Calculations with PBE, performed in Quantum ESPRESSO, are used to determine the biaxial strain in its plane at which the mean nearest-neighbour distance of RhO2 (single layer) equals 2.006 Å to within 0.001 Å. Within this study, a crystal can be evaluated at -2, -1, 0, +1 and +2 % only.

At 0 %, the initial calculation yields 2.010 Å.

So far the value is too high. It is known that stretching a crystal usually moves its atoms apart. The search therefore moves to −2 %, and the result is 1.996 Å.

According to a linear estimate based on the last two runs, the target should be met at about −0.6 %. At −1 %, the nearest setting that can be used, the result is 2.003 Å.

The search ends without a setting that satisfies the tolerance. Between the neighbouring settings −1 % and 0 % the result passes the target of 2.006 Å, but neither is close enough. The best available is −1 %, at 2.003 Å. Linear interpolation places the target at about −0.6 %.